At what pressure does Cr2FeS4 (spinel) get a lattice parameter a of 9.509 Å, within 0.020 Å? Calculations with PET-OMat-S in UPET 0.3.1 answer that. Keep in mind that calculations could only be done for 0, 2.5, 5 and 10 GPa.

I began at 5 GPa and got 9.718 Å. Here the physics helps: pressure usually shortens the lattice parameters. With the current value too high, the search moves to 10 GPa, giving 9.521 Å. That matches 9.509 Å within tolerance, so the search is done.